# Target effective hole mass among crystals that contain selenium

We want to find, among 15 crystals that contain selenium, one with an effective hole mass of 0.30 mₑ, give or take 0.05 mₑ. Candidates are calculated one after another with rev-vdW-DF2 in VASP.

The table below lists the band gap for each candidate, taken from earlier calculations.

| candidate | band gap (eV) |
|---|---|
| Ge8Te4Se3S (Pm) | 0.32 |
| Ge4Sn4Te2Se5S (Pm) | 0.56 |
| Mo2Se3S (Imm2) | 0.76 |
| ZrSnSe3S (P3m1) | 0.41 |
| Ge5Sn3TeSe7 (Pm) | 0.54 |
| Ge2SbSe2I3 (Cmcm) | 0.51 |
| HfSn4Se10 (P-3m1) | 0.35 |
| Ga3InSe3S (P3m1) | 0.46 |
| InSbSe (Pm) | 0.71 |
| Mo2TeSe3 (P3m1) | 0.66 |
| WMoTe2Se2 (Cm) | 0.76 |
| W2Te3Se (P3m1) | 0.72 |
| Ge4Te3Se (Pm) | 0.33 |
| HfSe2 (CdI2 type) | 0.34 |
| Sb5As3Se12 (Pm) | 0.49 |

Previous results for crystals that contain selenium point to a trend: a larger band gap mostly comes with a larger effective hole mass. The search follows this trend.

1. Starting with Ge2SbSe2I3, the result is 1.49 mₑ.
2. Too high, then, so we look for a smaller band gap and pick Ge4Te3Se (0.33 eV). The result is 0.14 mₑ.
3. From a straight line through the last two results, the band gap we want is about 0.35 eV. The nearest remaining candidate is HfSn4Se10 (0.35 eV), giving 0.59 mₑ.
4. The result is too high. Choosing a smaller band gap, we take HfSe2, whose band gap is 0.34 eV, and get 0.28 mₑ.

This is the crystal in question, found after four runs.